This part asks at which biaxial strain in the (0001) plane the minimum direct gap of RbPb2PBr2 (P-6m2) comes to 0.61 eV, with a tolerance of 0.01 eV. To answer this, calculations were run with HSE06@PBE in GPAW. Before these calculations, the crystal structures were relaxed with PBE, which is another method. Only a fixed set of settings is available for the runs, namely -2, -1, 0, +1 and +2 %.

The value at +2 %, the first setting tried, is 0.45 eV. Since the first result was too low and it came from the setting at the very end of the range, the search had to move in the only direction left. This led to +1 %, which gave 0.51 eV.

From the last two runs, a straight line would reach the target near -0.7 %. Since the nearest available setting is -1 %, the next run uses it and gives 0.65 eV. A straight line through the last two runs reaches the target at about -0.4 %. The nearest setting available is 0 %, which gives 0.58 eV. In the end, no setting meets the tolerance. The target of 0.61 eV is bracketed by the neighbouring settings -1 % and 0 %, of which 0 % is closer, giving 0.58 eV. If the result changes linearly between them, the target would be reached at about -0.4 %.